Aim: to find the biaxial strain in the (010) plane at which the volume per atom of AlGa2As2P (Imm2) reaches 20.96 Å³, within 0.04 Å³. Method: LDA calculations in GPAW 26.7.0. The protocol allows calculations at -3, -2, -1 and 0 % and at no intermediate or further settings.

Starting at -1 %, the calculation yields 21.27 Å³. At this stage the result is too high, and stretching a crystal usually gives it more volume. Setting -2 % is therefore run next. It gives 20.98 Å³. The result agrees with the target of 20.96 Å³ to within the tolerance, so the search is complete after two runs.